My aim was to find a crystal among 10 crystals that contain gallium with a band gap of 0.554 eV, allowing a deviation of 0.040 eV. Each candidate was calculated separately with r2SCAN in GPAW. For each candidate, the formation energy is known from earlier calculations, as shown in the following table.

| candidate | formation energy (eV/atom) |
|---|---|
| LiZnGa2 (P2/m) | -0.117 |
| Al2Ga3Sb5 (C2) | -0.258 |
| Ga3InCd2S8 (C2) | -0.812 |
| GaSi (zinc blende) | 0.354 |
| GaTl3S4 (I422) | -0.234 |
| Ga2HgS4 (Ama2) | -0.645 |
| GaInSe2 (I4/mcm) | -0.588 |
| Zn2Ga5Ge (P3m1) | 0.111 |
| GaSnBr5 (Immm) | -0.828 |
| SrGa2 (I4_1/amd) | -0.541 |

Since earlier results for crystals that contain gallium show that a higher formation energy mostly means a smaller band gap, I used the formation energy to decide where to look next.

My first calculation was for Zn2Ga5Ge, with a result of 0.000 eV. Since the result was below the target, I moved to a lower formation energy and tried Al2Ga3Sb5 (-0.258 eV/atom), which gave 1.037 eV. A straight line through the last two results puts the target at a formation energy of about -0.086 eV/atom. Of the candidates left, LiZnGa2 (-0.117 eV/atom) comes nearest, and it gave 0.000 eV. A linear estimate from the last two results pointed to a formation energy of about -0.192 eV/atom. I picked GaTl3S4, with -0.234 eV/atom, as the closest remaining crystal and obtained 0.585 eV. I took this crystal as the answer, having made four runs.